Finding the biaxial strain in the (010) plane that gives WMo3S8 (Pmm2) a chosen mean nearest-neighbour distance

The aim is to find the biaxial strain in the (010) plane that gives WMo3S8 (Pmm2) a mean nearest-neighbour distance of 2.386 Å, to within 0.001 Å. Runs with PET-OMat-S+D3(BJ) in UPET settle the question. Runs are available only at the following settings: -2.4, -1.2, 0, +1.2 and +2.4 %.

The first run, at 0 %, gives 2.399 Å.

At this point the value is too high. We know that stretching a crystal usually moves its atoms apart. Following that, the next choice is -2.4 %, and the result is 2.386 Å.

This is close enough to 2.386 Å, so no further runs are needed.